# Controlling the band gap of Sn4TeSeS2 (Pm) through the biaxial strain in the (100) plane

To determine the biaxial strain in the (100) plane at which Sn4TeSeS2 (Pm) attains a band gap of 1.43 eV, within 0.01 eV, a series of PBE0@PBE calculations was carried out in GPAW. The crystal structures used in these calculations had previously been relaxed with rev-vdW-DF2. Only the settings -1, -0.5, 0, +0.5 and +1 % can be examined, as the runs are restricted to these values.

The search begins at -1 %, where the value is 1.31 eV. With the first run placed at one end of the range of settings and its result too low, the remaining candidates all lay on one side, and the following run, at -0.5 %, gave 1.37 eV.

A straight line through the last two results reaches the target at about 0.00 %. The nearest available setting is 0 %, which gives 1.42 eV. This lies within the tolerance, and the search ended there.